# Which of the crystals that contain indium has the required band gap

The aim is to find, among 9 crystals that contain indium, one with a band gap of 0.36 eV to within 0.05 eV. Each candidate was calculated in turn with PBE+D3(BJ) in VASP.

Earlier calculations give the formation energy of each candidate:

```
candidate,structure,formation energy (eV/atom)
In2AuBi2,I4mm,0.0004
InHgSeS,P-6m2,-0.2436
AlInAg2Cl8,P-1,-1.0819
AlGa4In3S8,P3m1,-0.6722
InBi2SbSe6,Cm,-0.3866
AlGa4In3Se8,P3m1,-0.5217
InSbSe3,R3m,-0.3936
InSb3Se3S3,R3m,-0.3634
InAgNF,R3m,-0.3704
```

For crystals that contain indium, earlier results show that a higher formation energy mostly goes with a smaller band gap. The choice of candidate follows this.

The search starts with InHgSeS, giving 0.00 eV. The value is too low, so the next candidate, InSbSe3, has a lower formation energy (-0.3936 eV/atom). It yields 0.36 eV. This meets the target of 0.36 eV, so it is the crystal in question.